Here the strain along [001] under uniaxial stress is varied until the calculated transverse strain of PbGeO3 (cubic perovskite) lies within 0.06 % of −0.25 %. All runs use vdW-DF-cx in SIESTA. Runs are possible only at the following settings: -2, -1, +1 and +2 %.

The search begins at −1 %, where the calculation gives 0.28 %. The value obtained so far is too high. Because a crystal that is stretched in one direction usually shrinks across it, the search moves to +1 %, which gives −0.27 %. Since the result falls inside the tolerance, the search is complete after two runs.